Which of 15 crystals that contain lithium has an entropy at 298 K of 24 J/(K·mol of atoms), within 1 J/(K·mol of atoms)? We calculate the entropy at 298 K with PBEsol in VASP 6.6.1, one candidate at a time. Earlier calculations give the mean nearest-neighbour distance for every candidate, as shown in the following table.

| candidate | structure | mean nearest-neighbour distance (Å) |
|---|---|---|
| LiGaGe | half-Heusler | 2.571 |
| Li3P | P6_3/mmc | 2.458 |
| Na5Li3Te4 | P-43m | 3.005 |
| KLiSe | P4/nmm | 2.850 |
| LiGa2CuTe4 | I-4 | 2.593 |
| BaLiBi | P6_3/mmc | 3.130 |
| Cs2LiBiCl6 | Fm-3m | 2.798 |
| Li4ZnCd3As4 | P-43m | 2.630 |
| LiGa3 | Cu3Au type | 2.823 |
| LiMg7 | P-6m2 | 3.113 |
| LiAu3 | Cu3Au type | 2.817 |
| Li2MgZnAs2 | P-4m2 | 2.597 |
| LiAg3Br4 | Pm-3m | 2.822 |
| K4Li4Se3S | I4mm | 2.789 |
| LiGaSi | half-Heusler | 2.529 |

Among crystals that contain lithium, earlier results suggest that the entropy at 298 K is mostly higher when the mean nearest-neighbour distance is larger. The search makes use of this trend.

For Li4ZnCd3As4, the first candidate, the calculated entropy at 298 K is 33 J/(K·mol of atoms).

The value lies above the target. We therefore choose a crystal with a smaller mean nearest-neighbour distance, namely Li3P (2.458 Å), which gives 20 J/(K·mol of atoms).

The linear estimate from the last two results is a mean nearest-neighbour distance of about 2.511 Å. The closest remaining candidate is LiGaSi, with 2.529 Å, and it yields 25 J/(K·mol of atoms).

This result meets the tolerance, so this crystal is the one we wanted.